### Searching crystals with the zinc-blende structure for a wanted longitudinal speed of sound

Among 11 crystals with the zinc-blende structure, which one reaches a longitudinal speed of sound of 3.164 km/s, to within 0.200 km/s? Candidates are calculated one by one with PBEsol in SIESTA. Each candidate's mean atomic mass is already available and appears in the table below.

```
candidate  mean atomic mass (u)
ScN                          29
HgS                         116
GaAs                         72
InAs                         95
CdS                          72
NbC                          52
BAs                          43
ZnS                          49
AlP                          29
AlN                          20
CuTe                         96
```

Earlier results for crystals with the zinc-blende structure show that those with a higher mean atomic mass mostly have a lower longitudinal speed of sound. This guides the choice of the next candidate.

The first candidate is CdS, and its longitudinal speed of sound comes out as 4.232 km/s. Too high, so I pick InAs, whose mean atomic mass is higher at 95 u. Its result is 4.124 km/s. Above target. The next choice is HgS, with a higher mean atomic mass of 116 u, giving 3.281 km/s. That matches the target of 3.164 km/s, and the search stops after three runs.